We look for the pressure at which CS2 (rutile) has a band gap of 3.4 eV, within 0.1 eV. The runs use TASK in GPAW. Before the calculations, the structures were relaxed with HSE06+D3. The available settings are 0, 0.5, 1 and 2 GPa. No other settings can be run.

First run: 0 GPa, giving 4.0 eV. The first run used an end setting and gave a value that was too high. Only settings on one side remain. The next is 1 GPa, which gives 3.6 eV.

The value moved toward the target but stopped short. At 2 GPa, further on, it is 3.3 eV. This is within the tolerance, so the search ends.

Below is the full list of runs, in the order they were made.

| pressure (GPa) | band gap (eV) |
|---|---|
| 0 | 4.0 |
| 1 | 3.6 |
| 2 | 3.3 |